Our question concerns InI (single layer): which biaxial strain in its plane yields an ionisation energy of 4.832 eV within 0.010 eV? We proceed by running PBEsol calculations in VASP. Since calculations could be done at -1.6, -0.8, 0, +0.8 and +1.6 % only, the question must be answered among these values.

We begin at -1.6 % and obtain 4.632 eV. Too low at the outermost setting: the remaining candidates all lie on one side. Moving to -0.8 %, we obtain 4.671 eV. Fitting a straight line to the last two runs puts the target at about +2.50 %. We take +1.6 %, as close as we can get, and find 4.837 eV. This is within the tolerance, so the search ends here.